**Matching a target elastic constant C33 within crystals that contain germanium**

The question is which of 9 crystals that contain germanium reaches an elastic constant C33 of 185.7 GPa within 10.0 GPa. Each candidate gets its own PET-MAD-S 1.6 calculation in UPET. From earlier calculations I already have the volume per atom for every candidate, listed below.

```
candidate   structure  volume per atom (Å³)
Ge2Sn2Se3S       R-3m                 24.16
GeTe              R3m                 27.85
TaWGe            P3m1                 16.97
Li2WGeO6         P4/m                 10.06
Si3Ge            P3m1                 20.77
Ge2Pb           P-6m2                 29.16
Mg2GeSnP4         I-4                 23.66
Si3Ge4Pb         P3m1                 23.86
TaSi4Ge4C         R3m                 19.29
```

For crystals that contain germanium, earlier results suggest that the elastic constant C33 is mostly lower when the volume per atom is larger. I pick the next candidate with this in mind.

My first calculation is for Ge2Sn2Se3S. The result is 83.9 GPa. The value falls short, so the next candidate is Si3Ge, with the smaller volume per atom of 20.77 Å³. I get 189.5 GPa. The result for Si3Ge is 189.5 GPa, which meets the target. In total I made two runs.